To find a crystal among 12 crystals of space group Imm2 with a band gap of 1.69 eV, within 0.07 eV, the candidates were calculated one by one with r2SCAN+D4, using VASP. Prior to these calculations, r2SCAN had been used to relax the crystal structures. The following table lists the known mean atomic mass of each candidate.

```
candidate,mean atomic mass (u)
AlGa4As4P,63.65
Zn5Te2Se3,81.90
AlIn4Sb5,109.51
Ga2In3As5,85.85
Mg2Zn2CdO5,37.18
Ga3As2N,62.17
Ga2In3P5,63.88
In3As2N,84.72
AlGa2As3,65.20
AlGaCu2O4,35.97
Al2GaBi3,125.10
In2BSb3,100.95
```

Among crystals of space group Imm2, earlier results had shown that a higher mean atomic mass was mostly accompanied by a smaller band gap. I used this to choose the next candidate. The first candidate was Ga2In3P5, whose band gap came out as 1.31 eV. Since the result was too low, the next candidate was chosen with a lower mean atomic mass. This was Ga3As2N (62.17 u), which gave 0.00 eV. Against the rule of thumb, the result for Ga3As2N lay further from the target than before. The mean atomic mass therefore did not account for everything, and the search proceeded. To bring the value up, the search moved to a lower mean atomic mass: AlGaCu2O4, with 35.97 u, gave 1.80 eV. A straight line through the last two results placed the target at a mean atomic mass of about 37.57 u. Of the remaining candidates, Mg2Zn2CdO5 came nearest, with 37.18 u, and gave 1.65 eV. This crystal therefore matched the target of 1.69 eV, and the search was complete after four runs.